### Finding the biaxial strain in the (0001) plane that gives GaSe (P6_3/mmc) a chosen volume per atom

At what biaxial strain in the (0001) plane does the volume per atom of GaSe (P6_3/mmc) come to 24.549 Å³, within 0.040 Å³? I answered this with PBE+D3(BJ) calculations in VASP. In practice, runs were possible at the following settings and no others: -2.25, -1.5, -0.75 and 0 %.

At -1.5 %, the first calculation gives 23.982 Å³. It is known that stretching a crystal usually gives it more volume. As the result up to this point was too low, this pointed towards -0.75 %, which gave 24.258 Å³. The last two runs, joined by a straight line, point to about +0.04 %. At 0 %, the closest setting to that, the value is 24.529 Å³. This lies close enough to the target of 24.549 Å³, and the search was therefore stopped after three runs.

The following table brings together all of the runs, listed in the order they were completed.

\begin{tabular}{lr}
\hline
strain (\%) & volume per atom (Å³) \\
\hline
-1.5 & 23.982 \\
-0.75 & 24.258 \\
0 & 24.529 \\
\hline
\end{tabular}